Zr3Hf2O10 (I4/mmm): adjusting the biaxial strain in the (001) plane to reach a given density

Using MACE 0.3.16 and MACE-MPA-0, we look for the biaxial strain in the (001) plane at which the calculated density of Zr3Hf2O10 (I4/mmm) equals 7.54 g/cm³, allowing a deviation of 0.02 g/cm³. Only 0, +1, +2 and +3 % are available as settings for the runs, and any answer must be chosen from among them.

The first calculation, at 0 %, yields 7.80 g/cm³. Our current result is too high, and we know that stretching a crystal usually lowers its density. This tells us which side of the range to search, and the next run, with +2 %, gives 7.54 g/cm³. The result is within the accepted tolerance, so we can stop.